We want the electron affinity of ScN (rock salt) to equal 3.36 eV, within 0.01 eV. The setting we vary is the thickness of a film with (001) faces. Each run is an r2SCAN calculation in the unnamed plane-wave code. Only the following settings can be chosen for a run: 6.8, 11.3, 15.8 and 20.3 Å.

We begin at 11.3 Å. The first run gives 3.28 eV.

The value falls short of the target. To learn which way to go, we need another point. At 6.8 Å we obtain 3.08 eV.

The last step went the wrong way. So we move to the other side, to 15.8 Å. It gives 3.36 eV.

We have hit the target within the tolerance. The search is over.

For reference, the following table collects all the runs in the order we made them.

```
thickness (Å)	electron affinity (eV)
11.3	3.28
6.8	3.08
15.8	3.36
```